# A crystal with the wanted band gap, picked from crystals of space group R-3c that contain oxygen

Goal: find which of 8 crystals of space group R-3c that contain oxygen has a band gap of 3.2 eV, within 0.2 eV. We calculate the band gap one candidate at a time with r2SCAN in GPAW 26.7.0. All geometries had been relaxed with PBEsol before this step. The candidates with their known mean atomic mass:

```
candidate	mean atomic mass (u)
LaFeO3	49
HgPbO3	91
V2O3	30
HgGeO3	64
CdCO3	34
CaCO3	20
MgSiO3	20
ScBO3	21
```

For crystals of space group R-3c that contain oxygen, past results show mean atomic mass and band gap mostly moving in opposite directions: a higher mean atomic mass, a smaller band gap. That steers the search.

First candidate: ScBO3, with a band gap of 4.9 eV.

Too high, so we chose CdCO3, with a higher mean atomic mass of 34 u. It gives 3.5 eV.

Since the value exceeds the target, the next candidate is LaFeO3, whose mean atomic mass is higher at 49 u. Its result is 0.0 eV.

After three runs, the search ends without a suitable crystal. By the guiding rule and what we've computed, its mean atomic mass should lie between 34 u and 49 u. No untried candidate does. The best we got was 3.5 eV, for CdCO3.